## Crystals of space group P-62m that contain ruthenium: screening by lattice parameter a

Calculations with PBEsol in the unnamed code are made, one candidate after another, to find which of 10 crystals of space group P-62m that contain ruthenium reaches a lattice parameter a of 4.675 Å within 0.080 Å.

As a guide, the table below gives the mean atomic mass, which is known for every candidate:

| candidate | mean atomic mass (u) |
|---|---|
| RuWSi | 104 |
| Sc3Al3Ga2Ru | 51 |
| HfRuSi | 103 |
| ZrRuSi | 73 |
| TiRuGe | 74 |
| RuMoSi | 75 |
| ZrRuAs | 89 |
| ScRuGe | 73 |
| PtRu2 | 132 |
| NiRu2 | 87 |

The selection is guided by a trend found earlier for crystals of space group P-62m that contain ruthenium: those with a higher mean atomic mass tend to have a smaller lattice parameter a.

For HfRuSi, the first candidate, the calculation yields 6.595 Å. This is too high, so a crystal with a higher mean atomic mass is taken next: PtRu2, whose mean atomic mass is 132 u. It gives 4.711 Å. Since this result is within the tolerance, the crystal in question is the one looked for.